The goal is a density of 4.84 g/cm³ for SrSe (rock salt), with a tolerance of 0.02 g/cm³, and the setting we vary is the biaxial strain in the (001) plane. Each run is a PBEsol calculation in GPAW. The set of possible runs is limited to -3.6, -2.4, -1.2 and 0 %.

So first we try 0 %. That gives 4.64 g/cm³. The value so far is too low. We know that stretching a crystal usually lowers its density, so the next setting should lie on the side that corrects this. That points to -1.2 %, which gives 4.74 g/cm³. If we draw a straight line through the last two runs, it reaches the target at about -2.4 %. The nearest setting we can use is -2.4 %, and that gives 4.84 g/cm³. This is close enough to the target of 4.84 g/cm³, and we can stop.